## Biaxial strain in the (100) plane as a control parameter for the minimum optical phonon frequency of MoP2 (Cmc2_1)

Calculations at the PBEsol level with the unnamed plane-wave code were used to find the biaxial strain in the (100) plane for which the minimum optical phonon frequency of MoP2 (Cmc2_1) equals 222.7 cm⁻¹ to within 0.7 cm⁻¹. Runs can be performed only at the settings -2, -1, 0, +1 and +2 %, and no intermediate values are accessible.

The search was started at −1 %, where 220.5 cm⁻¹ was found. As the result fell short of the target and one run does not indicate the direction, a second calculation was performed at −2 %, yielding 222.9 cm⁻¹. Agreement within the tolerance was thereby reached after two runs, and the search was ended.